# Search over strain along [1-100] under uniaxial stress for the target minimum direct gap of SnSe2 (CdI2 type)

The goal is the strain along [1-100] under uniaxial stress that brings the minimum direct gap of SnSe2 (CdI2 type) to 1.672 eV, with a tolerance of 0.020 eV. The runs use HSE06@PBE in GPAW 26.7.0. The crystal structures come from a prior relaxation with PBE+D3(BJ). The available runs cover -2, -1, 0, +1 and +2 % and no other settings.

The search begins at 0 %, with a result of 1.463 eV.

This is too low, and one run does not show which way to move, so the second run goes to -2 %. It gives 1.665 eV. The target of 1.672 eV is met within the tolerance, so no further run is needed.